Finding the strain along [100] under uniaxial stress that gives Si5GeN8 (Pm) a chosen mean nearest-neighbour distance

The goal is the strain along [100] under uniaxial stress at which Si5GeN8 (Pm) has a mean nearest-neighbour distance of 1.7515 Å, to within 0.0005 Å. Each run uses PET-OMat-S in UPET. Runs are possible only at -2, -1, 0, +1 and +2 %.

We start at 0 % and get 1.7492 Å. So far the result is too low. We know that stretching a crystal usually moves its atoms apart. That points to +2 %, which gives 1.7534 Å.

A straight line through the last two results points to +1.1 %. The nearest setting we can use is +1 %. It gives 1.7515 Å. This meets the target, 1.7515 Å, within the tolerance. The search took three runs.